# Finding the biaxial strain in the (110) plane that gives LiH2N (I-4) the band gap we want

For LiH2N (I-4), we look for the biaxial strain in the (110) plane that brings the band gap to 4.96 eV, within 0.01 eV. Each run uses HSE06@PBE in GPAW. Before these calculations, we relax the crystal structures with a different method, r2SCAN. Here the calculations cover -4.5, -3, -1.5 and 0 % and no other settings.

Running first at 0 %, we get 4.79 eV. Starting at an end of the range, we get a value that is too low. That leaves one direction to search in. -3 % comes next and gives 4.95 eV. Close enough: the result sits within the tolerance, so the search ends here.